Which biaxial strain in the (100) plane brings the volume per atom of GePb2C (Cm) to 23.96 Å³, within 0.04 Å³? Calculations with PET-MAD-S 1.6, carried out in UPET, settle this. The available runs are limited to -3, -2, -1 and 0 %.

The first run, at 0 %, gives 24.46 Å³. The value so far is too high. It is known that stretching a crystal usually gives it more volume. The next setting is therefore -1 %, on the side this points to. It gives 24.19 Å³.

By a linear estimate, the target lies at about -1.9 %. The closest setting we can use is -2 %, which gives 23.94 Å³. With this result the target is met within the tolerance. In total the search took three runs.